Calculations with LDA in CP2K are used to search 10 crystals that contain nitrogen for one with a band gap of 0.7 eV, within 0.1 eV. Only one candidate is calculated at a time. The crystal structures had been relaxed with PBE before these calculations were made.

The mean atomic mass of each candidate is already known and is listed below.

\begin{tabular}{lr}
\hline
candidate & mean atomic mass (u) \\
\hline
Sc4AlInN6 (Pmmm) & 33.8 \\
ZrN (NiAs type) & 52.6 \\
ScB4N5 (R3m) & 15.8 \\
Sn3N4 (P6\_3/m) & 58.9 \\
Sc4Ga3BN8 (Pm) & 32.0 \\
AlB4N5 (R3m) & 14.0 \\
Zr3TiN2 (Amm2) & 58.3 \\
Sc2InN3 (Immm) & 41.1 \\
Al2Ga2PN3 (P3m1) & 33.3 \\
Al3GaIn4N8 (Cm) & 45.1 \\
\hline
\end{tabular}

The selection is guided by earlier results for crystals that contain nitrogen, in which a higher mean atomic mass mostly accompanies a smaller band gap.

The first candidate is AlB4N5, and its band gap is found to be 2.7 eV. As the result is too high, ZrN is taken next, its mean atomic mass of 52.6 u being higher. The calculation gives 0.0 eV. Drawing a straight line through the two most recent results places the target near a mean atomic mass of 42.6 u. The candidate closest to this is Sc2InN3 (41.1 u), which yields 1.0 eV. From a linear estimate based on the last two results, the target should be met at a mean atomic mass near 44.6 u. The closest candidate left is Al3GaIn4N8, with 45.1 u, for which 0.7 eV is obtained. The crystal sought has thus been found, after four runs.